For W2MoO9 (Cmmm), the aim is to find the biaxial strain in the (001) plane at which the strain normal to the plane becomes −0.21 %, within 0.02 %. This was done with PET-MAD-S 1.6, using UPET. Keep in mind that we can run it at -2, -1, +1 and +2 %, and at no other setting.

Starting at +1 %, the result was −0.11 %. The value so far is too high. Since a crystal that is stretched in a plane usually gets thinner across it, the next setting belongs on the side that corrects this, so I tried +2 %, which gives −0.22 %.

This result is close enough to −0.21 %, so no further runs are needed. The search took two runs in total. Interpolating between the runs, exactly −0.21 % would be reached at about +1.91 %.